### Setting the band gap of AlInO3 (R3c) by variation of biaxial strain in the (0001) plane

The biaxial strain in the (0001) plane giving a band gap of 2.28 eV ± 0.01 eV for AlInO3 (R3c) is sought. Runs are made with PBE in VASP 6.6.1. The available settings are limited to 0, +0.5, +1 and +1.5 %.

A first run at +1.5 % gives 2.12 eV. With the first value too low and the first setting already at the edge of the range, all remaining candidates lie on one side. The run at +0.5 % followed, giving 2.23 eV. A straight line through the last two runs reaches the target at about +0.05 %. The nearest available setting, 0 %, gives 2.28 eV. This meets the target of 2.28 eV within the tolerance. No further runs were made.

All runs are collected below in the order performed.

| strain (%) | band gap (eV) |
|---|---|
| 1.5 | 2.12 |
| 0.5 | 2.23 |
| 0 | 2.28 |